Among 10 films with (001) faces, the aim is one with a net spin moment per atom of 1.0 μB, give or take 0.1 μB. The net spin moment per atom is calculated with r2SCAN in VASP 6.6.1 for one candidate after another. Before these calculations, the crystal structures had been relaxed with PBE. The table below lists the density of states near the Fermi level of each candidate, taken from earlier calculations.

| candidate | crystal structure | film | DOS within 0.2 eV of the Fermi level (states/eV per atom) |
|---|---|---|---|
| Sr2VO4(001) | I4/mmm | 19.2 Å | 0.332 |
| NbNi2Mo(001) | – | 11 Å, Nb at the surface | 0.970 |
| Fe(001) | bcc | 5.7 Å | 0.991 |
| Fe4B3(001) | C2/c | 11.2 Å | 0.465 |
| VO2(001) | rutile | 7.1 Å | 0.335 |
| Co3Ir2(001) | Immm | 19.4 Å | 1.112 |
| Mn3CrB4(001) | – | 8 Å, Cr at the surface | 0.486 |
| SrMnPbO4(001) | – | 12 Å, Pb at the surface | 0.088 |
| Co3Cu2(001) | Immm | 19.0 Å | 0.806 |
| Fe2Ni3(001) | – | 13 Å, Ni at the surface | 0.788 |

Earlier results for films with (001) faces show that those with a higher density of states near the Fermi level mostly have a larger net spin moment per atom as well, which helps guide the choice.

The first candidate is VO2(001), and its net spin moment per atom comes out as 0.2 μB.

To bring the value up, a crystal with a higher density of states near the Fermi level is chosen: Fe2Ni3(001), at 0.788 states/eV per atom. It gives 1.6 μB.

A straight line through the last two results puts the target at a density of states near the Fermi level of about 0.594 states/eV per atom. Of the candidates left, Mn3CrB4(001) comes nearest (0.486 states/eV per atom), and it gives 1.1 μB.

This is the crystal the search was looking for, found after three runs.